For YIn2BiO6 (P-3m1), runs with mBJ in VASP 6.6.1 were used to locate the biaxial strain in the (0001) plane that gives a band gap of 2.491 eV ± 0.010 eV. Before the present calculations, each structure was relaxed with PBEsol. Calculations are available only at the following settings: 0, +1.5, +3 and +4.5 %.

A first calculation at 0 % gives 2.418 eV. A value that is too low at the outermost setting leaves only one direction open. This was the outcome of the first run, and the search continued with +3 %, which gave 2.583 eV. From the last two points, a linear estimate puts the target at roughly +1.3 %. The nearest setting is +1.5 %, where the result is 2.488 eV. The search therefore ends, having required three runs in total.